Using PBE in CP2K 2026.2, we look for the strain along [100] under uniaxial stress at which the volume per atom of Y2GaSn2As (Amm2) comes to 24.563 Å³, with a tolerance of 0.010 Å³. Only the settings -2.4, -1.6, -0.8 and 0 % are open to us for calculations.

The search starts at -2.4 %, where the result is 24.330 Å³.

So far the result is too low. We know that stretching a crystal usually gives it more volume. This points to -0.8 %, which yields 24.507 Å³.

The last two runs suggest, by a straight line, that the target lies at about -0.29 %. We therefore run at 0 %, the closest available choice, and get 24.562 Å³.

The search stops here, with three runs in total, because this value matches 24.563 Å³ closely enough.

To keep track of the steps, the table below sets out every run in the order in which it happens.

| strain (%) | volume per atom (Å³) |
|---|---|
| -2.4 | 24.330 |
| -0.8 | 24.507 |
| 0 | 24.562 |